Task: pick out, from 12 crystals with the rutile structure that contain sulfur, one with a lattice parameter c of 3.6969 Å (within 0.0200 Å). The lattice parameter c comes from PBEsol runs in VASP 6.6.1, one crystal per run.

The mean atomic mass is already known for every candidate. It is listed below.

\begin{tabular}{lr}
\hline
candidate & mean atomic mass (u) \\
\hline
TiS2 & 37 \\
GeS2 & 46 \\
IrS2 & 85 \\
RuS2 & 55 \\
HfS2 & 81 \\
SnS2 & 61 \\
WS2 & 83 \\
SiS2 & 31 \\
VS2 & 38 \\
NbS2 & 52 \\
PbS2 & 90 \\
MoS2 & 53 \\
\hline
\end{tabular}

Earlier work on crystals with the rutile structure that contain sulfur helps here. In those crystals, the lattice parameter c mostly rises as the mean atomic mass rises. So we pick candidates accordingly. VS2 comes first. Its lattice parameter c is 3.1262 Å. This is below the target. Next comes WS2, whose mean atomic mass is higher: 83 u. It gives 3.1675 Å. Too low. The next candidate should have a higher mean atomic mass. We take PbS2 (90 u), which gives 3.9747 Å. A straight line through the last two results puts the target at a mean atomic mass of about 88 u. Of the candidates left, IrS2 comes nearest, at 85 u, and it gave 3.6921 Å. That is the crystal we wanted. It took four runs.